**Finding the pressure that gives Al2Cu (antifluorite) a chosen mean nearest-neighbour distance**

Using r2SCAN in VASP, I searched for the pressure at which Al2Cu (antifluorite) has a mean nearest-neighbour distance of 2.42 Å, within 0.01 Å. Calculations are possible at 0, 5, 10 and 20 GPa only, and at no other setting.

My first run was at 0 GPa, and the result is 2.48 Å.

The current value is too high. From physics, pressure usually brings the atoms closer together. The next setting is therefore 5 GPa, and there the value is 2.45 Å.

Taking the last two runs and joining them by a straight line gives about 10.0 GPa for the target. Running 10 GPa, the closest available, gives 2.42 Å.

With this result the search is finished, after three runs in total.